We want to find the biaxial strain in the (001) plane at which Hg7Te5SeS (Cm) attains a volume per atom of 32.625 Å³, to within 0.040 Å³. This is done with a series of calculations using SCAN in VASP. The settings available for the runs are limited to -0.75, 0, +0.75 and +1.5 %.

The search opens with a run at 0 %, and the result is 32.096 Å³. The result up to this point is too low. It is known that stretching a crystal usually gives it more volume, so the setting has to be shifted accordingly, and with +0.75 % the calculation gives 32.373 Å³. The linear estimate based on the two most recent runs is about +1.43 %. Since +1.5 % is the nearest setting available, we calculate there and find 32.641 Å³. With this result inside the tolerance, the search stops, having taken three runs in total.